This section determines the biaxial strain in the (001) plane at which the density of Mg2Sn (antifluorite) reaches 3.564 g/cm³, within 0.010 g/cm³. The answer is obtained from PBEsol calculations in VASP. The available runs are restricted to the settings -1.5, 0, +1.5 and +3 %.

Starting at 0 %, the calculation returns 3.627 g/cm³.

As the current value is too high and stretching a crystal usually lowers its density, the search moves to +1.5 %. The result there is 3.561 g/cm³.

The value is within the tolerance of the target, so the search stops here, after two runs in total.

Interpolation between the runs places exactly 3.564 g/cm³ at about +1.43 %.